Sought among 16 crystals that contain silicon: a minimum direct gap of 3.45 eV, within 0.30 eV. Candidates are calculated one at a time with HSE06 in VASP. The structures used had been relaxed with PBE.

Known mean atomic mass of each candidate:

```
candidate    structure  mean atomic mass (u)
Hf3SiGe2O12         P2                    50
Si5Ge3            Cmm2                    45
Si3Ge7             R3m                    59
Si2GeN4         P2_1/m                    26
TiSi5C6           P3m1                    22
SiO2                Cc                    20
K2SiF6           Fm-3m                    24
Si3Sn5           P-43m                    85
Si2Ge3SnN8          Pm                    36
Si5Ge8Sn3           Cm                    67
TiSi5N8           R-3m                    21
BeSiN2           I-42d                    16
Hf2SiN4          I-42d                    63
HfSiO4           P-4m2                    45
Si4Ge             R-3m                    37
TiSi3O8           Immm                    22
```

Earlier results for crystals that contain silicon show that a higher mean atomic mass mostly goes with a smaller minimum direct gap. This guides the choice of candidates.

Candidate 1 is Si2GeN4, with a minimum direct gap of 5.07 eV. The result is too high, which points to a higher mean atomic mass. The next candidate is therefore Si4Ge, with a mean atomic mass of 37 u, and it gives 1.94 eV. A straight line through the last two results gives a mean atomic mass of about 32 u. The nearest candidate left, Si2Ge3SnN8 with 36 u, gives 3.45 eV. Match found after three runs: this crystal meets 3.45 eV within tolerance.